Calculations with PBEsol in GPAW 26.7.0 are used to determine the pressure at which HfAu2 (I4/mmm) has a density of 17.53 g/cm³, to within 0.04 g/cm³. No settings other than 0, 2, 4 and 8 GPa were considered in the runs.

At 8 GPa, the initial run returns 18.25 g/cm³.

The current value is too high, and the physics offers a clear guide here: pressure raises the density. Following this, the search turns to 4 GPa, where the value is 17.90 g/cm³.

A straight line through the last two runs reaches the target at about -0.2 GPa. The nearest available setting is 0 GPa, which gives 17.52 g/cm³.

With the result now inside the tolerance, the search ends. It required three runs in all.